Selecting one of the crystals of space group Cm by band gap

Which of 9 crystals of space group Cm has a band gap of 0.59 eV, within 0.05 eV? I calculated the band gap with PBE+D3(BJ) in Quantum ESPRESSO, one candidate at a time. I already had the mean atomic mass for each candidate, as given below.

```
candidate    mean atomic mass (u)
InSbTe3                       124
Cd2SbPS6                       57
InBi2Sb3Te9                   136
In6TeSe4S                      97
GaB3AsN3                       27
AlInSe2                        75
Sb4Te5Se                      120
GaSb2AsP2                      75
GaIn2Se2S                      82
```

For crystals of space group Cm, earlier results indicate that a higher mean atomic mass mostly goes with a smaller value of band gap, and I chose the candidates with this in mind.

1. The first candidate is InBi2Sb3Te9, and its band gap comes out as 0.00 eV.
2. The result lies below the target, so the next candidate was In6TeSe4S, with a lower mean atomic mass of 97 u. Its result is 0.63 eV.

This crystal is the one I was looking for.